**Tuning the volume per atom of ZnS (zinc blende) by strain along [001] under uniaxial stress**

At which strain along [001] under uniaxial stress does the volume per atom of ZnS (zinc blende) come to 19.219 Å³, within 0.009 Å³? We answer this with SCAN+rVV10 calculations in VASP. Runs are available at -3, -2, -1 and 0 % and at no other setting.

Our first run uses 0 % and returns 19.236 Å³. It is known that stretching a crystal usually gives it more volume. As the present result is too high, the search continues with -1 % and finds 19.193 Å³. Settings -1 % and 0 % are neighbours, and their results enclose the target of 19.219 Å³. Neither result lies within the tolerance, so the search stops without a match. The nearest result belongs to 0 % (19.236 Å³), and a straight line between the two reaches 19.219 Å³ at roughly -0.4 %.